### Finding the biaxial strain in the (0001) plane that gives ZnGaPS (R3m) a chosen volume per atom

For ZnGaPS (R3m), we search for the biaxial strain in the (0001) plane that brings the volume per atom to 19.506 Å³, allowing a deviation of 0.020 Å³. All runs use WC in SIESTA 5.4.2. Only the following settings are available for runs: -1.5, -1, -0.5 and 0 %.

We begin at 0 % and obtain 19.920 Å³. Here stretching a crystal usually gives it more volume. With the value so far too high, that places the next run at −0.5 %, and the result there is 19.777 Å³.

From a straight line through the last two points we estimate −1.45 %. The closest setting available is −1.5 %, giving 19.492 Å³. That is within the tolerance, and the search is complete.